Selecting, from crystals that contain yttrium, a crystal of given density

Calculations with GFN1-xTB in tblite 0.8.0 are used to find, among 8 crystals that contain yttrium, a crystal with a density of 6.530 g/cm³, within 0.030 g/cm³. The candidates are treated one at a time.

For all candidates, the mean atomic mass is known in advance and is given below.

```
candidate         mean atomic mass (u)
YGa5N6 (Cm)                         43
YGa6InN8 (C2/m)                     46
YAl2Ga5O12 (R3)                     34
Y2Ga9InN12 (P1)                     45
YGa6InN8 (P-42m)                    46
YGa4InN6 (Cm)                       47
YGa9In2N12 (P1)                     46
YGa3In2N6 (P31m)                    51
```

As earlier results for crystals that contain yttrium show, those with a higher mean atomic mass mostly have a higher density as well, and this relationship informs the order in which candidates are examined.

Starting with YGa4InN6, the calculated density is 6.206 g/cm³.

The result is below the target, which points to a crystal with a higher mean atomic mass. For YGa3In2N6, with a mean atomic mass of 51 u, the value obtained is 6.513 g/cm³.

The result matches the target of 6.530 g/cm³ within the tolerance, so this crystal is identified as the one sought.